At which pressure does HfVO4 (Cmmm) reach a mean nearest-neighbour distance of 1.929 Å, within 0.001 Å? This is answered with PBEsol calculations in VASP 6.6.1. Only the settings 0, 2, 4 and 8 GPa are available for calculation.

The first run, at 0 GPa, gives 1.951 Å. The search has so far given a value that is too high. We used the fact that pressure usually brings the atoms closer together to choose the next setting. That setting is 4 GPa. The result is 1.939 Å.

A linear estimate gives about 7.3 GPa. The nearest setting that can be used is 8 GPa. It gives 1.929 Å. This result matches the target of 1.929 Å within the tolerance. The search ends here, after three runs.